I search 9 crystals that contain oxygen for a Fermi velocity of 4.10 ×10⁵ m/s ± 0.09 ×10⁵ m/s, calculating one candidate after another with LDA in CP2K. All calculations start from structures relaxed with PBE. Below, I list the known mean atomic mass of every candidate.

| candidate | mean atomic mass (u) |
|---|---|
| MnO (rock salt) | 35.47 |
| Tl2CO (P3m1) | 109.19 |
| In2CO (P3m1) | 64.41 |
| FeO (NiAs type) | 35.92 |
| MgFeO2 (R-3m) | 28.04 |
| CuAgO2 (C2/m) | 50.85 |
| FeO (P4_2/mmc) | 35.92 |
| FeO (rock salt) | 35.92 |
| Ti2O (CdI2 type) | 37.24 |

Guide for the choice: in earlier results for crystals that contain oxygen, crystals with a higher mean atomic mass have mostly had a higher Fermi velocity.

I start with MnO, which gives 3.37 ×10⁵ m/s. Too low. I pick CuAgO2, with a higher mean atomic mass of 50.85 u, and get 2.09 ×10⁵ m/s. For CuAgO2, the value went the wrong way, which shows that the mean atomic mass is only part of the picture. Since the value falls short, I move to a higher mean atomic mass and choose Tl2CO (109.19 u). The result is 4.33 ×10⁵ m/s. Above the target, so the next candidate should have a lower mean atomic mass. In2CO, at 64.41 u, gives 4.06 ×10⁵ m/s. This crystal meets the target, which ends the search after four runs.